### Screening crystals of 5 elements by mean nearest-neighbour distance

Among 13 crystals of 5 elements, we seek one with a mean nearest-neighbour distance of 2.4257 Å within 0.0200 Å. The calculations use PET-OMAD-S as implemented in UPET 0.3.1, one candidate at a time. Each candidate is listed with its known mean atomic mass.

| candidate | structure | mean atomic mass (u) |
|---|---|---|
| Mg2Cd2HgSe4S | Pm | 82 |
| GaAg2BSe2S2 | C2 | 65 |
| Cs4Mg2SbAsI2 | Cm | 103 |
| ZrHf3Ti2C3N3 | P31m | 67 |
| Ga3InBi2SbP | Cm | 112 |
| Al3Ga6In2SbP12 | C2 | 51 |
| Al2Ga4As3P2N | C2 | 53 |
| Zn3CdTeSe2S | Cm | 78 |
| KNa3Cu4Mo4N8 | I-4m2 | 43 |
| Ti2TaNbSi2Ge2 | Pmm2 | 71 |
| Sc4AlInBN7 | Cm | 31 |
| Ga4Cu2P2Se3S | C2 | 61 |
| Al5GaIn2As6N2 | Cm | 57 |

The choice of candidates follows a trend in earlier results for crystals of 5 elements. There, a higher mean atomic mass mostly comes with a larger mean nearest-neighbour distance. The search begins with Sc4AlInBN7. Its mean nearest-neighbour distance is 1.9600 Å. Since the value is below the target, we try ZrHf3Ti2C3N3, with a higher mean atomic mass of 67 u. This gives 2.1931 Å. A straight line through the last two results puts the target at a mean atomic mass of about 103 u. Among the remaining candidates, Cs4Mg2SbAsI2 comes nearest, at 103 u. It gives 3.1172 Å. We draw a straight line through the last two results. It places the target near a mean atomic mass of 76 u. The nearest remaining candidate, Zn3CdTeSe2S at 78 u, gives 2.4376 Å. It matches 2.4257 Å within the tolerance. The search ends after four runs.